This entry seeks the pressure at which Cs2AuPtO6 (Fm-3m) has a density of states near the Fermi level of 1.03 states/eV per atom. A deviation of 0.02 states/eV per atom is accepted. The runs use PBE in Quantum ESPRESSO 7.5. Runs are available only at the following settings: 0, 5, 10, 15 and 20 GPa.

A first calculation at 15 GPa yields 0.97 states/eV per atom.

The value is too low. One run gives no direction. The second run, at 10 GPa, yields 1.03 states/eV per atom.

This lies within the tolerance, and the search ends.